For Sb2SeS2 (single layer), the band gap is to be brought to 1.50 eV, within 0.01 eV, by choice of biaxial strain in its plane. Each run is a calculation with HSE06@PBE in GPAW. The structures used here are those relaxed with r2SCAN. Admissible settings: -1.5, 0, +1.5 and +3 %. No intermediate values can be computed.

At 0 %, the first run yields 1.57 eV.
Too high. To find the direction, a second run follows at +3 %, with the result 1.46 eV.
The linear estimate from the last two runs is about +1.9 %. The next run is at the nearest setting, +1.5 %, and gives 1.50 eV.
The deviation from the target 1.50 eV is within the tolerance. The search ends here.

The runs described above are listed below in the order in which they were made.

```
strain (%)  band gap (eV)
0                    1.57
3                    1.46
1.5                  1.50
```